Goal: a density of 5.759 g/cm³ (tolerance 0.100 g/cm³) among 10 crystals of two elements. Method: MACE-MPA-0+D3(BJ) in MACE 0.3.16, one candidate per run.

For every candidate, the mean atomic mass was known beforehand. It is listed below.

| candidate | structure | mean atomic mass (u) |
|---|---|---|
| BaH2 | fluorite | 46.4 |
| Sn3As4 | P-43m | 93.7 |
| BiI | C2/m | 167.9 |
| TiO2 | P3_121 | 26.6 |
| InTe | R3m | 121.2 |
| ZnS | NiAs type | 48.7 |
| ZrCl4 | P2/c | 46.6 |
| YN | rock salt | 51.5 |
| Ga2S3 | Cc | 47.1 |
| GaS | P6_3/mmc | 50.9 |

Earlier results for crystals of two elements link the two properties: a higher mean atomic mass mostly means a higher density. I pick the candidate accordingly. I started with Ga2S3 and obtained 3.601 g/cm³. The result is below the target. Next came InTe, with a higher mean atomic mass of 121.2 u, which gave 5.713 g/cm³. This is the crystal the search was meant to find, and no further candidates need checking.